At which biaxial strain in the (0001) plane does the minimum direct gap of AlGaIn2O6 (R3) come to 2.202 eV, within 0.020 eV? Calculations with PBE in VASP 6.6.1 answer this. Runs are available only at the following settings: -1.2, 0, +1.2 and +2.4 %.

At 0 %, the starting point, the result is 2.094 eV.

Since the result lies below the target and one run says nothing about the trend, a second run is made at -1.2 %. It yields 2.191 eV.

That is within the tolerance of the target, so the search ends after two runs in total.